The aim was to find, among 8 films with (11-20) faces that contain tellurium, one whose work function is 4.003 eV to within 0.030 eV. I used PBE in VASP 6.6.1 and calculated one candidate at a time.

The table below lists the mean nearest-neighbour distance of each candidate, taken from earlier calculations.

```
candidate        crystal structure   film  mean nearest-neighbour distance (Å)
Fe2TeSe(11-20)               P-6m2  6.0 Å                                2.341
Sn3TeSe2(11-20)              P-3m1  6.5 Å                                2.945
Ni2SbTe2(11-20)           P6_3/mmc  5.8 Å                                2.512
AuSbTe2(11-20)                 R3m  6.2 Å                                2.800
NiTe2(11-20)             CdI2 type  7.7 Å                                2.503
Bi4Te3(11-20)                 R-3m  4.4 Å                                2.999
MnNiTeSe(11-20)               P3m1  5.8 Å                                2.437
PdTeSe(11-20)                 P3m1  9.8 Å                                2.534
```

I relied on a trend seen in earlier results for films with (11-20) faces that contain tellurium: where the mean nearest-neighbour distance is larger, the work function mostly falls.

A first run for MnNiTeSe(11-20) gives 4.930 eV.

The result lies above the target, so the next candidate was Bi4Te3(11-20), with a larger mean nearest-neighbour distance of 2.999 Å. Its result is 4.000 eV.

This crystal is the one I was looking for.